This entry records a search among 10 crystals of two elements for a band gap of 1.80 eV, within 0.30 eV. I run HSE06 in the unnamed plane-wave code for one candidate at a time. Before these calculations I relaxed the structures with r2SCAN.

Below are the candidates with their known mean atomic mass.

| candidate | structure | mean atomic mass (u) |
|---|---|---|
| Nb5W2 | I4/mmm | 118.9 |
| Sc2Se3 | Immm | 65.4 |
| TiB2 | P6/mmm | 23.2 |
| SrF2 | P-62m | 41.9 |
| Pt3Rh | Cmmm | 172.0 |
| SiO2 | P3_221 | 20.0 |
| TiO2 | Pbcn | 26.6 |
| Be2C | antifluorite | 10.0 |
| AlRu5 | P-62m | 88.7 |
| In3Ru | P4_2/mnm | 111.4 |

Earlier results for crystals of two elements show that those with a higher mean atomic mass mostly have a smaller band gap. I use this to guide the choice.

1. For TiB2, the first candidate, I get 0.00 eV.
2. Too low, so I move to a lower mean atomic mass and pick Be2C (10.0 u). The result is 1.91 eV.

So this is the one, found after two runs.